The task is to identify which of 11 crystals that contain tellurium has an effective hole mass of 0.77 mₑ, within 0.08 mₑ. The effective hole mass is calculated for one candidate at a time with GLLB-SC in GPAW 26.7.0. Structural relaxation was carried out in advance with PBE, not with the method used for the values reported here.

The table below lists the minimum direct gap of each candidate, as known from earlier calculations.

| candidate | structure | minimum direct gap (eV) |
|---|---|---|
| Mg3Te2Se | P6_3mc | 3.86 |
| MgCd2HgTe4 | Cm | 1.30 |
| Li2GeTeO6 | R3 | 3.52 |
| Mg2Cd2TeSe3 | Pmm2 | 2.11 |
| Ge2TeS | Pm | 0.71 |
| Ge2Sb2Te3Se2 | Cm | 0.62 |
| Ga2Te3 | Cc | 1.41 |
| Mg3Zn3TeSe3S2 | P31m | 2.86 |
| KInTe2 | I4/mcm | 2.12 |
| ZnCdHgTe3 | Imm2 | 0.51 |
| Rb2TeCl6 | Fm-3m | 4.33 |

For crystals that contain tellurium, earlier results indicate that the effective hole mass is mostly larger where the minimum direct gap is larger. This trend is used to select the next candidate.

1. The first candidate is Rb2TeCl6, whose effective hole mass comes out as 2.65 mₑ.
2. To lower the result, the next crystal has a smaller minimum direct gap: Ga2Te3, at 1.41 eV. Its calculation gives 0.25 mₑ.
3. A straight line through the last two results puts the target at a minimum direct gap of about 2.04 eV. Of the remaining candidates, Mg2Cd2TeSe3 comes nearest (2.11 eV), and it gives 0.68 mₑ.
4. Using a linear estimate from the last two results, the target corresponds to a minimum direct gap of about 2.26 eV. KInTe2 is closest with 2.12 eV, and its calculation yields 0.71 mₑ.

The search is therefore complete, with this crystal as the result after four runs.